Screening crystals of space group F-43m that contain platinum for a target density of states near the Fermi level

This search identifies, among 9 crystals of space group F-43m that contain platinum, a crystal whose density of states near the Fermi level equals 1.15 states/eV per atom within 0.03 states/eV per atom, calculating one candidate at a time (PBEsol, Quantum ESPRESSO 7.5). Known values of mean atomic mass for all candidates are given below.

| candidate | mean atomic mass (u) |
|---|---|
| ZrHfAlPt | 122.94 |
| CdPtRhBi | 154.84 |
| CaZrPt4 | 151.94 |
| NaInPtPb | 135.02 |
| LiMgPtSn | 86.26 |
| BaNbPt4 | 168.43 |
| LiAgPtSn | 107.15 |
| InCuPtPb | 145.16 |
| ScZrPt4 | 152.75 |

Earlier results show that crystals of space group F-43m that contain platinum with a higher mean atomic mass mostly have a higher density of states near the Fermi level. The selection follows this trend. The first candidate, ScZrPt4, gives 0.70 states/eV per atom. The result falls short of the target. Next is BaNbPt4, with a higher mean atomic mass of 168.43 u, which yields 1.16 states/eV per atom. This crystal meets the target of 1.15 states/eV per atom, ending the search after two runs.